### Bulk modulus across crystals of three elements: search for a target value

Candidates come from a set of 16 crystals of three elements, and LDA calculations in CP2K give the bulk modulus of each in turn until one reaches 85.9 GPa, within 4.0 GPa. The table below collects the mean nearest-neighbour distance of the candidates from earlier calculations.

| candidate | mean nearest-neighbour distance (Å) |
|---|---|
| Ca3MgO4 (P4/mmm) | 2.224 |
| Al4SbAs3 (Pm-3m) | 2.671 |
| B4SbAs3 (P-43m) | 2.088 |
| GaInS3 (R32) | 2.458 |
| Sn7TeSe6 (C2/m) | 2.950 |
| AlInAs2 (P-4m2) | 2.491 |
| SiSnC2 (P3m1) | 1.952 |
| Hg5Se2S3 (R3m) | 2.546 |
| SiGe2Pb (P3m1) | 2.456 |
| ZnHgSe2 (P6_3mc) | 2.475 |
| Zn2SeS (P-4m2) | 2.339 |
| InAlN2 (P3m1) | 1.939 |
| Al2GeSe (I-42d) | 2.435 |
| CsBiO3 (cubic perovskite) | 2.347 |
| Al7AsP6 (R3m) | 2.355 |
| Si3Ge3Sn2 (P3m1) | 2.442 |

Earlier results for crystals of three elements show that those with a larger mean nearest-neighbour distance mostly have a lower bulk modulus. This guides the choice of the next candidate.

For the first candidate, InAlN2, the calculation yields a bulk modulus of 167.5 GPa. To bring the result down toward the target, we choose a larger mean nearest-neighbour distance: ZnHgSe2 with 2.475 Å, giving 62.0 GPa. We next calculate Al7AsP6, whose mean nearest-neighbour distance of 2.355 Å lies nearest to the estimate of about 2.354 Å from a straight line through the last two results. It gives 86.5 GPa. The search therefore ends with this crystal as the one sought.